We look for the pressure that brings the band gap of SrTi2PbO6 (P4mm) to 1.913 eV, within 0.006 eV, using r2SCAN calculations in VASP 6.6.1. The geometries come from a prior relaxation with PBE. Runs are possible only at the following settings: 0, 2.5, 5 and 7.5 GPa.

At 0 GPa the first run gives 2.014 eV. The value from the first run, taken at an end of the range, is too high. This leaves the settings on one side only, and 2.5 GPa comes next, giving 1.947 eV. The last step went the right way but not far enough. The next run, at 5 GPa, gives 1.915 eV. This matches the target of 1.913 eV within the tolerance, so the search ends after three runs.